We look for the pressure that brings the density of Nd2NiO4 (I4/mmm) to 7.680 g/cm³ (tolerance 0.020 g/cm³), calculating with SevenNet-l3i5 in SevenNet. The calculations can be run at 0, 3, 6 and 9 GPa and at no other settings.

We start at 0 GPa and obtain 7.392 g/cm³. So far the result is too low. It is known that pressure raises the density, so 3 GPa is the next setting to try. It gives 7.539 g/cm³. A straight line through the last two runs reaches the target at about 5.9 GPa. The nearest available setting is 6 GPa, which gives 7.683 g/cm³. This matches the target of 7.680 g/cm³ within tolerance. The search stops after three runs.

The table below lists all runs described above, in the order in which they were made.

```
pressure (GPa)  density (g/cm³)
0                         7.392
3                         7.539
6                         7.683
```